### Screening crystals that contain molybdenum by Debye temperature

Using MACE-MPA-0 in MACE 0.3.16, we calculate the Debye temperature of 10 crystals that contain molybdenum one after another until one reaches 522.23 K within 9.00 K.

The table below lists the mean nearest-neighbour distance of each candidate from earlier calculations.

```
candidate           mean nearest-neighbour distance (Å)
YTaW2Mo2 (Imm2)                                   2.829
Ti3MoSi2 (Fmm2)                                   2.559
TiAl3Co3Mo (R-3m)                                 2.581
MoP2 (C2/m)                                       2.411
NbMo (CsCl type)                                  2.800
TiCo4Mo (F-43m)                                   2.486
WMo2Si5Ge (Cm)                                    2.599
NbCo6Mo (P4/mmm)                                  2.551
HfMoGe (I4mm)                                     2.779
TiCo3Rh3Mo (P-4m2)                                2.619
```

For crystals that contain molybdenum, earlier results link a larger mean nearest-neighbour distance to a lower Debye temperature in most cases, which directs the search.

The search begins with HfMoGe, which yields 322.40 K. Since the result is too low, the next candidate has a smaller mean nearest-neighbour distance. For NbCo6Mo (2.551 Å), we obtain 474.99 K. The straight line through the last two results meets the target at a mean nearest-neighbour distance of about 2.480 Å, so TiCo4Mo, with 2.486 Å, comes next. It gives 388.26 K. The calculation for TiCo4Mo runs against the rule of thumb and moves away from the target, so factors besides mean nearest-neighbour distance play a role. We continue. Being below the target, this points to a crystal with a smaller mean nearest-neighbour distance, and MoP2, at 2.411 Å, yields 523.19 K. This crystal meets the requirement, and no further candidates need checking.